**Dependence of the in-plane stress of SiGe7 (P3m1) on biaxial strain in the (0001) plane**

For SiGe7 (P3m1), we seek the biaxial strain in the (0001) plane giving an in-plane stress of −2.00 GPa, with a tolerance of 0.20 GPa, from Tersoff calculations carried out in LAMMPS 22 Jul 2025. Calculations are available only at -1, -0.5, +0.5 and +1 %.

The calculation at −0.5 %, the starting point, gives −0.95 GPa.
The value so far is too high. Since more stretching needs more tensile stress, the next run used −1 %, which gave −1.94 GPa.
The search ends at −1 %, where the result, −1.94 GPa, agrees with −2.00 GPa within the tolerance.